### Locating a desired band gap among crystals of space group R-3

I searched 13 crystals of space group R-3 for a band gap of 5.26 eV within 0.20 eV. The band gap of each candidate was computed individually with PBE0@PBE in GPAW 26.7.0. All structures had first been relaxed using PBEsol.

Below, each candidate is listed with its mean atomic mass, which is already known.

| candidate | mean atomic mass (u) |
|---|---|
| MgSiS3 | 30 |
| C | 12 |
| MgSiSe3 | 58 |
| RbBrF6 | 35 |
| LiNbBr6 | 72 |
| CaCdC2O6 | 27 |
| SrSnO3 | 51 |
| LiBrF6 | 25 |
| ZnSnO3 | 46 |
| Li8HfO6 | 22 |
| MgSiO3 | 20 |
| CaPbC2O6 | 37 |
| CsSbF6 | 46 |

Earlier results for crystals of space group R-3 show that those with a higher mean atomic mass mostly have a smaller band gap, and I used this to guide the choice.

I began with MgSiSe3, which gave 2.17 eV. With the result too low, a lower mean atomic mass was called for, and MgSiS3 (30 u) came next, giving 3.23 eV. To bring the value up, I chose C, whose mean atomic mass is lower at 12 u. Its result was 5.30 eV. This crystal is the one that was sought, and the search ended after three runs.